This record asks which of 10 crystals that contain iodine has a density of 4.96 g/cm³, to within 0.04 g/cm³. The density is calculated for one candidate at a time with PBEsol in Quantum ESPRESSO.

Known values of mean atomic mass for all candidates:

| candidate | mean atomic mass (u) |
|---|---|
| CsGeI3 (cubic perovskite) | 117.2 |
| Mg2AsI (P3m1) | 62.6 |
| Ba2NiI2Cl4 (I4/mmm) | 81.0 |
| Cs2SnI6 (Fm-3m) | 127.3 |
| Ba2PI (R-3m) | 108.1 |
| CsRbSnI5Br (Imm2) | 116.8 |
| CsPbI2Br (P4/mmm) | 134.8 |
| CaI2 (Pnnm) | 98.0 |
| AgI (zinc blende) | 117.4 |
| Cs2BaSnI6 (P4/m) | 128.3 |

The choice was guided by earlier results for crystals that contain iodine: where the mean atomic mass is higher, the density is mostly higher as well.

1. A first calculation for CsGeI3 returns 4.81 g/cm³.
2. The value is below the target, so Cs2SnI6 is chosen for its higher mean atomic mass of 127.3 u. Its result is 4.94 g/cm³.

This crystal is therefore the one sought, and the search ends here.